Which of 9 crystals of space group I4_1md reaches a formation energy of −3.1348 eV/atom, within 0.1000 eV/atom? Candidates are calculated one after another with r2SCAN in GPAW 26.7.0.

Candidates and their mean atomic mass, known beforehand:

| candidate | mean atomic mass (u) |
|---|---|
| TaP | 106 |
| HfWO4 | 71 |
| MoAs | 85 |
| W2Si3Ge | 87 |
| HfSiO4 | 45 |
| Ga2TeS2 | 66 |
| SiGeO4 | 27 |
| Sr2S3 | 54 |
| HfVO4 | 49 |

For crystals of space group I4_1md, earlier results link a higher mean atomic mass to a higher formation energy in most cases. This trend guides which candidate comes next.

Starting with MoAs, the calculated formation energy is −0.2545 eV/atom. The value is too high. HfSiO4, whose mean atomic mass is lower at 45 u, gives −3.1018 eV/atom. That meets the target within the tolerance. This crystal is the one sought, and the search ends here.